# MnCdSeS (R3m): finding the right biaxial strain in the (0001) plane for a target density

What biaxial strain in the (0001) plane puts the density of MnCdSeS (R3m) at 6.13 g/cm³? Within 0.01 g/cm³ is good enough. We try settings one by one with PBEsol in the unnamed code. The choices are -2, -1, 0, +1 and +2 %. Those are the only settings we can run.

At -1 %, the result is 6.06 g/cm³. That's our starting point. Our value is too low. Because stretching a crystal usually lowers its density, the next step is -2 %. It gives 6.12 g/cm³. This one is within the tolerance. So we are finished. It took two runs.